Among 10 crystals of space group R3m, the task is to find a crystal whose Debye temperature is 304.0 K to within 10.0 K. The Debye temperature is calculated with SevenNet-l3i5, in SevenNet 0.13.0, candidate by candidate.

The table gives the known mean atomic mass for every candidate.

```json
[
  {"candidate": "NbCu3SeS3", "mean atomic mass (u)": 57.34},
  {"candidate": "ScAl2Ga2N5", "mean atomic mass (u)": 30.84},
  {"candidate": "Cu2PtRh", "mean atomic mass (u)": 106.27},
  {"candidate": "Nb2AlCo7Mo3", "mean atomic mass (u)": 70.24},
  {"candidate": "CoNiRu2Si8", "mean atomic mass (u)": 45.37},
  {"candidate": "ZrTaSiC", "mean atomic mass (u)": 78.07},
  {"candidate": "Co2NiIrSi8", "mean atomic mass (u)": 49.45},
  {"candidate": "Be2Cd3Te5", "mean atomic mass (u)": 99.33},
  {"candidate": "Mg2ZnCdO4", "mean atomic mass (u)": 36.30},
  {"candidate": "Co2NiMoSi8", "mean atomic mass (u)": 41.43}
]
```

Earlier results for crystals of space group R3m show that those with a higher mean atomic mass mostly have a lower Debye temperature, which guides the choice. A first calculation, for Co2NiIrSi8, gives 287.0 K. Below target. Next is CoNiRu2Si8, whose mean atomic mass is lower, at 45.37 u. It returns 297.8 K. The search ends with this crystal, which meets the target after two runs.